## Finding the pressure that gives AlAs (zinc blende) a chosen elastic constant C12

At which pressure does the elastic constant C12 of AlAs (zinc blende) reach 56.92 GPa, within 0.40 GPa? This section answers the question with PBEsol calculations in VASP. Keep in mind that the settings are fixed in advance. Only 0, 0.5, 1, 1.5 and 2 GPa can be used.

At 0 GPa, the first run gives a value of 54.58 GPa.

The first run used a setting at one end of the range, and its value came out too low. Only settings on one side remain, so the next run uses 0.5 GPa. It gives 56.77 GPa. With this result close enough to 56.92 GPa, the search ends after two runs.